**Search over biaxial strain in the (11-20) plane for a target volume per atom in Y (hcp)**

For Y (hcp), the biaxial strain in the (11-20) plane is adjusted until the volume per atom comes to 33.78 Å³, within 0.07 Å³. The volume per atom is calculated with PBE in CP2K 2026.2. Runs are available only at -1.5, -0.75, 0, +0.75 and +1.5 %.

The first setting is −0.75 %. It gives 32.73 Å³. So far the result is too low. Because stretching a crystal usually gives it more volume, the search moved to +0.75 %. That run gave 33.40 Å³. A straight line through the last two runs reaches the target at about +1.60 %. The nearest available setting is +1.5 %. It gives 33.74 Å³. No further runs are needed. The tolerance is met.